### Search for a target work function among films that contain bismuth

We search 15 films that contain bismuth for a work function of 3.981 eV, within 0.030 eV, calculating one candidate at a time with PBEsol in VASP 6.6.1.

Earlier calculations give the mean nearest-neighbour distance for every candidate, as shown in the following table.

| candidate | crystal structure | film | mean nearest-neighbour distance (Å) |
|---|---|---|---|
| InBi(100) | P4/nmm | 9.8 Å | 3.1202 |
| LiBi(110) | P4/mmm | 4.7 Å | 2.9204 |
| In3Ni5Bi2(10-10) | – | 8 Å, Bi at the surface | 2.5864 |
| CeBiS2O(100) | P4/nmm | 6.0 Å | 2.5347 |
| Bi3Se2S(11-20) | P-3m1 | 4.5 Å | 2.6309 |
| Y2Al3BiAs(001) | – | 14 Å, Bi at the surface | 2.7972 |
| NiBi(11-20) | NiAs type | 4.1 Å | 2.5531 |
| InAgBi(010) | Imm2 | 10.6 Å | 2.9988 |
| LuBi(001) | rock salt | 12.3 Å | 3.0349 |
| InNi3Bi(11-20) | P-6m2 | 8.5 Å | 2.5105 |
| La2BiSb(11-20) | R-3m | 9.2 Å | 3.1505 |
| NaBi(110) | P4/mmm | 4.8 Å | 3.1980 |
| Tl2BiSbSe4(010) | C2/m | 6.3 Å | 2.9012 |
| Na6BiSb(11-20) | P-6m2 | 8.0 Å | 3.0638 |
| Ni3Bi4(001) | C2/m | 5.4 Å | 2.6180 |

Since earlier results for films that contain bismuth mostly pair a larger mean nearest-neighbour distance with a smaller work function, the candidates are chosen accordingly.

The search begins with LiBi(110). Its work function is 3.517 eV. This lies below the target. With its smaller mean nearest-neighbour distance of 2.6309 Å, Bi3Se2S(11-20) is calculated next and gives 3.645 eV. The result falls short of the target. The next candidate therefore has a smaller mean nearest-neighbour distance: InNi3Bi(11-20) (2.5105 Å), which gives 4.426 eV. Joining the last two results by a straight line gives about 2.5791 Å as the mean nearest-neighbour distance for the target. In3Ni5Bi2(10-10), with 2.5864 Å, is nearest among those left and gives 4.326 eV. This is too high, so a crystal with a larger mean nearest-neighbour distance is next: Ni3Bi4(001), with a mean nearest-neighbour distance of 2.6180 Å. It gives 3.961 eV. This crystal satisfies the tolerance and is the one looked for, and the search concludes after five runs.